Minimum direct gap of YScTi2O7 (C2) as a function of strain along [100] under uniaxial stress

Question: at which strain along [100] under uniaxial stress does the minimum direct gap of YScTi2O7 (C2) reach 3.893 eV, within 0.006 eV? Answered by calculations with PBEsol in VASP 6.6.1. Only the settings -2, -1, 0, +1 and +2 % are available for calculation.

First result, at 0 %, is 3.833 eV. Below the target, with no direction known from a single run. Run 2, at +2 %: 3.891 eV. That meets the target of 3.893 eV within the tolerance, so no further run is needed.